Which of 14 crystals that contain magnesium has a band gap of 1.375 eV, within 0.200 eV? The band gap is calculated with WC in Quantum ESPRESSO, one candidate at a time. Structures had been relaxed with PBEsol before these calculations. Each candidate's mean atomic mass, known beforehand, is given below.

| candidate | mean atomic mass (u) |
|---|---|
| MgWO4 (P2/c) | 45.36 |
| Mg2HfSiO6 (Cc) | 35.12 |
| MgSiN2 (Pna2_1) | 20.10 |
| MgZn5O6 (P3m1) | 37.27 |
| LaYMgO4 (I4mm) | 45.16 |
| MgMn2Co (F-43m) | 48.28 |
| MgZnHgTe3 (P3m1) | 112.18 |
| Mg3ZnO4 (R-3m) | 25.29 |
| MgTiO3 (cubic perovskite) | 24.03 |
| MgZn3CdSe5 (R3m) | 72.77 |
| Mg2Ni (P6_222) | 35.77 |
| Mg3ZnSe3S (Amm2) | 50.91 |
| MgRh4O8 (R3m) | 43.38 |
| KMgSb (P6_3mc) | 61.72 |

Among crystals that contain magnesium, a higher mean atomic mass has mostly gone with a smaller band gap in earlier results. The choice follows this trend. The search starts with MgSiN2, which gives 4.033 eV. Too high. Next comes KMgSb, with a higher mean atomic mass of 61.72 u. Result: 0.579 eV. A straight line through the last two results puts the target at a mean atomic mass of about 52.13 u. Mg3ZnSe3S comes nearest among those left, at 50.91 u, and gives 1.270 eV. That matches 1.375 eV within the tolerance. The search stops after three runs.